I wanted to find the uniaxial strain along z at which Sn (diamond) has a volume per atom of 34.11 Å³, give or take 0.07 Å³, and used PBEsol in the unnamed code to get there. For this I'm restricted to runs at -3, -2.5, -2, -1.5, -1, -0.5, 0, +0.5, +1, +1.5, +2, +2.5 and +3 %.

My first run was at 0 %, which gives 34.97 Å³. The result so far is too high, and stretching a crystal usually gives it more volume. That points to −2.5 %, and the run there gave 34.09 Å³. Since this is within the tolerance, I ended the search here.